Calculations with PBE, performed in VASP, are used to locate the pressure at which InAsO4 (Cmmm) has a mean nearest-neighbour distance of 1.9004 Å, within 0.0010 Å. Calculations are available only at the following settings: 0, 2.5, 5 and 10 GPa.

A first calculation at 10 GPa yields 1.8798 Å. It is well established that pressure usually brings the atoms closer together. As the current result was too low, the setting 2.5 GPa was the sensible next choice, and it returned 1.9010 Å. This meets the target within the tolerance, and two runs were needed in all.